Finding the thickness of a film with (001) faces that sets the mean nearest-neighbour distance of LiAlO2 (P4_12_12)

The target is a mean nearest-neighbour distance of 1.7685 Å for LiAlO2 (P4_12_12), within 0.0020 Å. The setting to vary is the thickness of a film with (001) faces. Each run uses SevenNet-0 in SevenNet. The choice of setting is limited to 4.7, 6.3, 7.8 and 9.4 Å.

At 4.7 Å, the first run gives 1.7417 Å. The first run sat at an end of the range. Its value was too low. So only the settings on one side are left. We try 7.8 Å next and get 1.7698 Å. The result is close enough to 1.7685 Å. The search ends after two runs.